Determining the share of Ga replaced by In that yields a target density in AlGa2Sb2As (Cm)

For AlGa2Sb2As (Cm), the share of Ga replaced by In is to be found at which the density equals 4.82 g/cm³ within 0.01 g/cm³. To this end, a series of calculations is performed in CP2K with PBE. Runs were possible at 0, 25, 50, 75 and 100 % only, and the discussion below is confined to these settings.

As a starting point, the calculation at 75 % gives 4.92 g/cm³. Because the value is too high and one run does not show which way to move, a second setting, 100 %, is tried. The result there is 4.95 g/cm³. Because the direction of the last step was wrong, the following run is placed at 25 %, on the other side, and yields 4.82 g/cm³. This is sufficiently close to the target value of 4.82 g/cm³, and the search ends here.